### Ge4PbO9 (C2): adjusting strain along [100] under uniaxial stress to reach a given minimum direct gap

The aim is to find the strain along [100] under uniaxial stress at which Ge4PbO9 (C2) has a minimum direct gap of 3.717 eV to within 0.005 eV, using PBEsol in Quantum ESPRESSO. We can carry out calculations at 0, +1.2, +2.4 and +3.6 %, and at no other settings.

The run at 0 % comes out at 3.808 eV.

Starting from an extreme setting gave a value above the target. That leaves only the settings on one side, and +2.4 % comes next, at 3.752 eV.

The last two points, joined by a straight line, meet the target at about +3.9 %. We used +3.6 %, the nearest setting, which gives 3.715 eV.

This meets the target: +3.6 % gives 3.715 eV, after three runs in all.